A minimum direct gap of 3.10 eV, within 0.10 eV, is the target for a search among 12 films that contain zirconium. Each candidate is calculated in turn with PBE in VASP 6.6.1. Listed below is the mean nearest-neighbour distance of every candidate, as known from earlier calculations.

| candidate | crystal structure | film | mean nearest-neighbour distance (Å) |
|---|---|---|---|
| ZrSnSe4(110) | Imma | 8.2 Å | 2.603 |
| ZrHfS4(100) | I-4m2 | 7.6 Å | 2.454 |
| Zr2SiSnO8(100) | I-4m2 | 3.4 Å | 1.854 |
| ZrHfO4(010) | Pc | 15.2 Å | 2.072 |
| ZrSeS(110) | Imma | 8.0 Å | 2.537 |
| Zr2WO6(010) | – | 8 Å, W at the surface | 1.974 |
| MgZrN2(11-20) | R-3m | 9.7 Å | 2.111 |
| ZrGeTe4(110) | Cmc2_1 | 7.7 Å | 2.737 |
| SrZrO3(100) | Pnma | 11.8 Å | 2.127 |
| ZrO2(100) | P4_2/mnm | 4.9 Å | 1.977 |
| ZrTiS4(010) | P2_1/m | 3.7 Å | 2.321 |
| MgZrO3(11-20) | R3c | 10.7 Å | 2.017 |

Among films that contain zirconium, a larger mean nearest-neighbour distance has mostly gone with a smaller minimum direct gap in earlier results. The choice of candidate is guided by this.

The minimum direct gap of MgZrO3(11-20), taken first, comes out as 3.82 eV. With the result too high, SrZrO3(100) is calculated next, as its mean nearest-neighbour distance of 2.127 Å is larger. The value obtained is 3.62 eV. A linear estimate from the last two results places the target at a mean nearest-neighbour distance near 2.413 Å. The closest remaining candidate is ZrHfS4(100), at 2.454 Å, which yields 1.28 eV. A smaller mean nearest-neighbour distance is sought because the last value is too low. The candidate ZrTiS4(010) (2.321 Å) is taken and gives 1.55 eV. For the target of 3.10 eV, the mean nearest-neighbour distance of the wanted crystal is placed between 2.127 Å and 2.321 Å by the results so far and the search rule. No remaining candidate was found in this range. Of the four runs made, the closest result was given by SrZrO3(100), at 3.62 eV.